Selecting from chlorine-doped crystals by change in volume per atom

The question is which of 12 chlorine-doped crystals has a change in volume per atom of 2.43 % to within 0.30 %. The change in volume per atom is obtained candidate by candidate from PBE calculations in VASP. From earlier calculations, the distance to the site's neighbours of each candidate is already known, and the values are listed below.

| candidate | crystal structure | defect | mean distance to neighbours (Å) |
|---|---|---|---|
| PbSe | rock salt | Cl-doped, cell of 32 atoms | 3.2074 |
| Zn4SeS3 | Amm2 | Cl-doped, cell of 32 atoms | 2.6028 |
| Zn2CdS3 | R3 | Cl-doped, cell of 24 atoms | 2.6781 |
| TiN | rock salt | Cl-doped, cell of 32 atoms | 2.3963 |
| MgZnO2 | R-3m | Cl-doped, cell of 28 atoms | 2.4543 |
| Ag2O | Pn-3m | Cl-doped, cell of 24 atoms | 2.4581 |
| ZnGaTlO4 | R3m | Cl-doped, cell of 28 atoms | 2.3237 |
| ZnCdSeS | P3m1 | Cl-doped, cell of 32 atoms | 2.7260 |
| ZnS | wurtzite | Cl-doped, cell of 36 atoms | 2.5927 |
| Cd2HgSeS2 | P3m1 | Cl-doped, cell of 36 atoms | 2.9465 |
| FeS2 | Pnnm | Cl-doped, cell of 24 atoms | 2.3751 |
| CsLaS2 | R-3m | Cl-doped, cell of 28 atoms | 3.1136 |

To decide which candidate to try, we rely on earlier results for chlorine-doped crystals, in which those with a larger distance to the site's neighbours mostly have a smaller change in volume per atom.

Beginning with Cl-doped MgZnO2, we find a change in volume per atom of 7.45 %. The value is too high. A larger distance to the site's neighbours should help, so we take Cl-doped CsLaS2, whose distance to the site's neighbours is 3.1136 Å, and obtain −0.28 %. Drawing a straight line through the last two results, we expect the target near a distance to the site's neighbours of 2.8825 Å. The closest remaining candidate is Cl-doped Cd2HgSeS2 (2.9465 Å), which yields 2.18 %. We have therefore found the crystal in question and can stop here.